Question: at which pressure does the volume per atom of Cd2Si2P3I3 (Cm) reach 22.948 Å³, within 0.100 Å³? Calculations with LDA in CP2K answer it. Runs are available only at 0, 1, 2 and 4 GPa.

Starting at 0 GPa gives 23.754 Å³. So far the value is too high. The search moves to 2 GPa because pressure lowers the volume per atom. Result: 22.415 Å³.

A straight line through the two latest runs meets the target at about 1.2 GPa. At 1 GPa, the nearest setting, the run gives 22.990 Å³. This meets the target of 22.948 Å³. No further runs.

The table below gives every run described above, in order.

| pressure (GPa) | volume per atom (Å³) |
|---|---|
| 0 | 23.754 |
| 2 | 22.415 |
| 1 | 22.990 |